A crystal with a chosen bulk modulus among crystals of two elements

One candidate at a time, PBE calculations in the unnamed code give the bulk modulus of 10 crystals of two elements, until one reaches 125 GPa within 9 GPa. The table lists the shortest interatomic distance of every candidate, taken from earlier calculations.

```
candidate     structure  shortest distance (Å)
BC5               I-4m2                  1.528
NaBr          rock salt                  3.018
RuO2             rutile                  1.955
SrF2           fluorite                  2.536
TiAl3            I4/mmm                  2.721
InN         zinc blende                  2.186
LaN           rock salt                  2.655
K2S        antifluorite                  3.231
TiSi2              Fddd                  2.535
NbP              I4_1md                  2.542
```

The choice of candidate follows a pattern seen earlier for crystals of two elements. Where the shortest interatomic distance is larger, the bulk modulus is mostly lower.

We begin with TiAl3. Its bulk modulus comes out as 106 GPa. The result is below the target. We turn to LaN, whose shortest interatomic distance is smaller at 2.655 Å, and obtain 121 GPa. This crystal is therefore the one sought, and the search ends after two runs.